## Finding the share of Te replaced by Se at which GaInTe2 (P2/m) has the desired formation energy

To find the share of Te replaced by Se at which GaInTe2 (P2/m) has a formation energy of -0.288 eV/atom (within 0.007 eV/atom), I ran SevenNet-l3i5 calculations in SevenNet. We can run the calculations at 0, 16.7, 50, 83.3 and 100 % and at no other setting.

At 100 %, the first calculation gives -0.405 eV/atom. The first result, taken at the outermost setting, was under the target. The search can only move one way from there, so 83.3 % followed, giving -0.376 eV/atom. Linearly, the last two runs point to about 33 %. The nearest setting is 16.7 %, and the calculation there gives -0.274 eV/atom. The target is bracketed by 16.7 % and 83.3 %. A run at 50 %, in between, gives -0.310 eV/atom. Neither 16.7 % nor 50 % gets within the tolerance of the target value -0.288 eV/atom, although the target lies between their results and no setting lies between them. 16.7 % is nearer, at -0.274 eV/atom. Linear interpolation between the two gives about 30 %.